This section searches for the biaxial strain in the (001) plane that brings the band gap of Si2GeO6 (C222) to 4.382 eV, to within 0.010 eV, using PBE+D3(BJ) calculations in VASP. The crystal structures had been relaxed with PBE before these calculations. Only the settings 0, +0.75, +1.5 and +2.25 % are available for runs.

The first run, at 0 %, gives 4.488 eV. The search began at the edge of the available settings, where the result came out too high. This leaves one direction open, and the run with +0.75 % gives 4.452 eV. The last two results, joined by a straight line, reach the target at about +2.21 %. A run at +2.25 %, the nearest setting, gives 4.361 eV. Between +0.75 % and +2.25 % the value passes the target, so +1.5 % is tried next and gives 4.410 eV. Since the results for +1.5 % and +2.25 % bracket 4.382 eV but neither is within the tolerance, no available setting meets the target. The closest result, 4.361 eV, comes from +2.25 %. A linear estimate between the two puts the target at approximately +1.93 %.

The following table records each of these runs in sequence, from the first to the last.

```
strain (%)  band gap (eV)
0                   4.488
0.75                4.452
2.25                4.361
1.5                 4.410
```